Searching crystals that contain oxygen for a wanted effective electron mass

The question is which of 11 crystals that contain oxygen has an effective electron mass of 1.1 mₑ, to within 0.1 mₑ. To answer it, we calculate the effective electron mass candidate by candidate, using PBE+U+D3(BJ)-ATM in the unnamed code. Earlier calculations give us the band gap of every candidate, listed here:

```
candidate   structure  band gap (eV)
ZrGeO4         P4/nbm            3.6
Hf2SiSnO8       I-4m2            3.5
BaSc2TiO6         R32            2.2
Ti2SiSnO8       I-4m2            2.5
ZnSn3O4          I4mm            1.3
ScAlCu2O4       P-3m1            2.4
HfTiSiSnO8      I-4m2            2.7
BaSc2HfO6         R32            2.9
BaSc2ZrO6         R32            3.1
BaSc2SnO6         R32            1.3
ScInCu2O4       P-3m1            1.3
```

For crystals that contain oxygen, a larger band gap mostly goes with a larger effective electron mass, as earlier results show. That helps us decide which candidate to try.

The first candidate is ZnSn3O4, which gives 0.3 mₑ.

We are below the target, which points to a larger band gap. The next candidate is BaSc2ZrO6, with a band gap of 3.1 eV, and it gives 0.7 mₑ.

Since the result is too low, the next candidate should have a larger band gap. We take ZrGeO4 (3.6 eV) and get 1.1 mₑ.

This is the one we were after, with the target of 1.1 mₑ met, and the search ends after three runs.